For FeCoCuAu (Pmm2), we searched for the biaxial strain in the (001) plane at which the density equals 12.288 g/cm³ to within 0.003 g/cm³, using EAM as implemented in LAMMPS 22 Jul 2025. Only the settings -1.6, -0.8, 0, +0.8 and +1.6 % are accessible in these calculations.

The first run, at 0 %, gives 12.265 g/cm³. At this point the value is too low. It is known that stretching a crystal usually lowers its density. Following this, we chose -1.6 %, which gives 12.294 g/cm³. The target therefore lies between the results at -1.6 % and 0 %, so the next run is at -0.8 %, between the two. It gives 12.287 g/cm³. This is within the tolerance of the target, and the search ends here.